We look for a crystal among 14 crystals that contain antimony with a Debye temperature of 383.4 K. A deviation of up to 10.0 K is accepted. Each candidate is calculated separately with VASP at the PBEsol level.

Earlier calculations cover the volume per atom of each candidate. The values are collected in this table.

\begin{tabular}{lr}
\hline
candidate & volume per atom (Å³) \\
\hline
Ca2SbI (R-3m) & 33.43 \\
In3BSb4 (P-43m) & 29.76 \\
Al3InSb2As2 (Amm2) & 27.24 \\
NaSbO2 (R-3m) & 14.17 \\
Al3Ga3Sb2As3P (P31m) & 24.15 \\
Si3Sb4 (P-43m) & 27.31 \\
LaPtSb (P-6m2) & 24.66 \\
Mg4Ag4SbAs3 (P-43m) & 20.54 \\
Cs3BiSbBr9 (P3m1) & 37.40 \\
Al2InSb3 (I-4m2) & 30.99 \\
B2SbAs (R3m) & 15.79 \\
Ga4SbAs3 (Pmm2) & 24.08 \\
Ga6Sb3AsP2 (Pm) & 24.59 \\
In4Sb3N (P-43m) & 28.77 \\
\hline
\end{tabular}

The choice is guided by earlier results for crystals that contain antimony. They show that a larger volume per atom mostly comes with a lower Debye temperature.

For Mg4Ag4SbAs3, the first candidate, we get 201.3 K. The result is below the target. The next candidate should have a smaller volume per atom. We take NaSbO2, whose volume per atom is 14.17 Å³, and get 385.3 K. This is the crystal the search was after. It took two runs to find it.